The aim was to find the biaxial strain in the (0001) plane that brings the in-plane stress of Mo2TeSe3 (P3m1) to 4.199 GPa, within 0.500 GPa. The calculations used PBE+D3(BJ) in VASP. The accessible settings are restricted to -2.4, -1.2, +1.2 and +2.4 %.

The initial run at -2.4 % resulted in -5.377 GPa. So far the result is too low. It is known that more stretching needs more tensile stress. The search therefore moves to -1.2 %. There the value is -2.564 GPa. From the last two runs, a linear estimate puts the target at about +1.7 %. The run at the nearest setting, +1.2 %, yielded 2.340 GPa. The last two runs define a straight line that meets the target at roughly +2.1 %. The nearest setting we could use was +2.4 %, and it gave 4.481 GPa. This meets the tolerance. In total, the search required four runs.